**Pressure as a handle on the band gap of BAs (zinc blende)**

Let's find, for BAs (zinc blende), the pressure at which the band gap is 1.02 eV, allowing 0.01 eV either way. The calculations are done with PBEsol in Quantum ESPRESSO. Our options for the calculation are 0, 4, 8, 12 and 16 GPa. Any answer has to be one of these.

At 0 GPa, the first calculation comes out at 1.09 eV. Look at where we started: an end of the range, and the value was already too high. Only one direction is left, so we go to 8 GPa, which gives 1.04 eV. Drawing a straight line through these two points, the target falls at roughly 11.2 GPa. We go to 12 GPa, the closest setting we can use, and get 1.02 eV. That is within the tolerance, so we stop.